### The lattice thermal conductivity at 300 K of crystals that contain phosphorus and the search for a target value

Among 8 crystals that contain phosphorus, the one with a lattice thermal conductivity at 300 K of 43.9 W/(m K), within 1.0 W/(m K), is sought. The lattice thermal conductivity at 300 K is calculated for one candidate at a time, with PET-OMat-S in UPET.

Known values of mean atomic mass are given for all candidates in the following table.

```
candidate,structure,mean atomic mass (u)
Al5SbAs3P,R3m,51.2
Al6P5N,P31m,27.6
AlBP2,P-4m2,24.9
Ga2InP3,Imm2,57.9
In7As6P,R3m,91.7
AlGaBP3,P3m1,33.4
Al3GaIn2P6,P3m1,47.2
Al2In2BiP3,Amm2,73.2
```

The choice is guided by earlier results for crystals that contain phosphorus. In these, a higher mean atomic mass mostly went with a lower lattice thermal conductivity at 300 K.

The first choice is AlGaBP3, with a result of 23.9 W/(m K). The result is too low. A lower mean atomic mass is therefore sought. AlBP2 is chosen (24.9 u), and it gives 88.5 W/(m K). By a linear estimate, a mean atomic mass of about 30.8 u is needed. The closest remaining candidate is Al6P5N (27.6 u). The result is 46.6 W/(m K). The search ends without a match. From the results so far and the search rule, the wanted crystal should have a mean atomic mass between 27.6 u and 33.4 u. No untried candidate falls in this range. The closest result was obtained for Al6P5N, at 46.6 W/(m K).